For BP (wurtzite), I searched for the share of B replaced by Al that gives a volume per atom of 18.36 Å³, within 0.40 Å³. The runs used LDA in GPAW. Any run would have to use one of 0, 33.3, 50, 83.3 and 100 %.

Starting at 33.3 %, I got 13.83 Å³. That lies below the target. A second run at 0 % was needed to find the direction. It gives 11.33 Å³. A straight line through the last two runs reaches the target at about 94 %. The nearest available setting is 100 %, which gives 20.09 Å³. A linear estimate through the last two runs points to about 80 %. 83.3 % is the nearest setting available, and it gives 18.39 Å³. This is close enough to 18.36 Å³. The search ends after four runs.